# The in-plane Young's modulus of sheets that contain selenium: a targeted search

Which of 14 sheets that contain selenium has an in-plane Young's modulus of 72.7 N/m, within 3.0 N/m? We answer this by calculating one candidate at a time with PET-MAD-S 1.6 in UPET. We begin from values obtained in earlier calculations. The mean nearest-neighbour distance of each candidate is shown below.

| candidate | mean nearest-neighbour distance (Å) |
|---|---|
| W2SeS3 | 2.428 |
| AlInSeS | 2.489 |
| AlGaSe2 | 2.444 |
| AlSe | 2.453 |
| NaGaSeS | 2.611 |
| InSe | 2.652 |
| GaSe | 2.457 |
| TaSe2 | 2.600 |
| PbSe | 2.780 |
| Bi2Te2Se | 3.062 |
| WSeS | 2.455 |
| Mo3SeS5 | 2.420 |
| Ga2TeSe | 2.506 |
| PtSeS | 2.434 |

Among sheets that contain selenium, a larger mean nearest-neighbour distance mostly goes with a lower in-plane Young's modulus, as earlier results show. We use this to choose which candidate to calculate.

We begin with W2SeS3. Result: 133.2 N/m. The result is above the target. We therefore choose a candidate with a larger mean nearest-neighbour distance, namely PbSe (2.780 Å), and obtain 41.2 N/m. A straight line through the two latest points gives a mean nearest-neighbour distance of about 2.659 Å. The nearest candidate left is InSe (2.652 Å), which gives 50.5 N/m. The value falls short of the target. A candidate with a smaller mean nearest-neighbour distance is Ga2TeSe (2.506 Å), and its result is 63.0 N/m. The result is below the target. We therefore choose a candidate with a smaller mean nearest-neighbour distance, namely AlSe (2.453 Å), and obtain 76.2 N/m. The last two results, on a straight line, point to a mean nearest-neighbour distance of roughly 2.467 Å. Among those left, GaSe is closest (2.457 Å). Result: 73.2 N/m. The search is complete: this is the crystal we were after, found after six runs.